# Looking through crystals of space group Cmm2 for a target maximum zone-centre phonon frequency without LO shift

To find, among 17 crystals of space group Cmm2, the one with a maximum zone-centre phonon frequency without LO shift of 173 cm⁻¹, within 20 cm⁻¹, I calculated the candidates one by one using SevenNet-0+D3(BJ) in SevenNet. For every candidate the mean atomic mass was already available, as the table below shows.

```
candidate      mean atomic mass (u)
Hf2GeSnO8                     56.36
ZnAl2Se2S2                    48.77
ZnGa2Se2S2                    60.98
Zr2SiSnO8                     38.10
Sc2ZnSe2S2                    53.91
Hf2SiSnO8                     52.65
HfSi2GeO8                     36.27
Zn2BeCdTe2Se2                 83.17
ZrHfTi2S8                     51.83
Ba3HfTi2O9                    55.35
Zn2CdHgTe2Se2                107.11
ZrSi2GeO8                     29.00
ZnIn2Se2S2                    73.87
SiSnPb2O8                     57.43
Ba3Ti2SnO9                    51.36
ZrHfTi2Se8                    83.10
Ti2SiSnO8                     30.88
```

Earlier results for crystals of space group Cmm2 show that those with a higher mean atomic mass mostly have a lower maximum zone-centre phonon frequency without LO shift, and I used this to guide the choice. My first choice was Ti2SiSnO8, and its maximum zone-centre phonon frequency without LO shift turned out to be 809 cm⁻¹. Being too high, the result pointed to a crystal with a higher mean atomic mass. That was ZrHfTi2Se8, at 83.10 u, with a result of 255 cm⁻¹. From a straight line through the last two results I estimated a mean atomic mass of about 90.83 u, and Zn2BeCdTe2Se2, at 83.17 u, was the closest one still untried. Its result was 459 cm⁻¹. The rule of thumb failed for Zn2BeCdTe2Se2, whose result lay further from the target, so the mean atomic mass alone does not settle it. The search continued from that point. Since the result was above the target, I moved to Zn2CdHgTe2Se2, with a higher mean atomic mass of 107.11 u, and got 183 cm⁻¹. This is therefore the crystal the search was meant to find, reached after four runs.